For AlGa2As3 (Imm2), the thickness of a film with (100) faces giving an ionisation energy of 5.09 eV within 0.01 eV is searched for, using PBE as implemented in VASP. The settings considered here are restricted to 4.1, 6.1, 8.1 and 10.2 Å.

At 4.1 Å, a value of 5.36 eV is obtained. Since the result at the outermost setting already exceeded the target, only settings on one side were left. The calculation was then repeated with 8.1 Å, which gave 5.10 eV. The target is thus reached within the tolerance, and the search was completed after two runs.